The aim is to find, among 12 crystals that contain indium, one with a Debye temperature of 195.62 K to within 20.00 K. Each candidate was calculated in turn with PET-OMAD-S in UPET 0.3.1.

For each candidate, the mean nearest-neighbour distance from earlier calculations is as follows:

| candidate | mean nearest-neighbour distance (Å) |
|---|---|
| Sc6AlInN8 (P2) | 2.181 |
| Al2InSbAs2 (P3m1) | 2.542 |
| AlGa2InAs4 (I-42m) | 2.477 |
| GaIn2Sb3 (P3m1) | 2.734 |
| GaInN2 (Pmc2_1) | 2.001 |
| InAu2 (I4/mmm) | 2.810 |
| Al2In2SbAs3 (Fmm2) | 2.539 |
| InAg3Au (R3m) | 2.863 |
| YAl2InN4 (P2/m) | 2.135 |
| YAlIn2N4 (P2/m) | 2.206 |
| Na3YIn2S6 (C2/m) | 2.698 |
| YSc2In2N5 (Amm2) | 2.263 |

Among earlier results for crystals that contain indium, those with a larger mean nearest-neighbour distance mostly have a lower Debye temperature, which guides the choice here.

1. We began with YAlIn2N4, which gives 530.50 K.
2. Above the target, hence a larger mean nearest-neighbour distance: GaIn2Sb3, with 2.734 Å, gives 203.89 K.

That identifies the crystal sought, and no further candidates are needed.